Calculations with optB86b-vdW in VASP locate the thickness of a film with (110) faces that brings the ionisation energy of ZnTe (zinc blende) to 5.279 eV, within 0.007 eV. The crystal structures were relaxed beforehand with r2SCAN. The computed data cover only the settings 4.3, 8.6, 12.8 and 17.1 Å.

Run one, at 4.3 Å, gives 5.484 eV.

The next run uses 12.8 Å and gives 5.276 eV. It lies on the only remaining side, because the first run, at an extreme setting, was too high. This meets the target within the tolerance and concludes the search.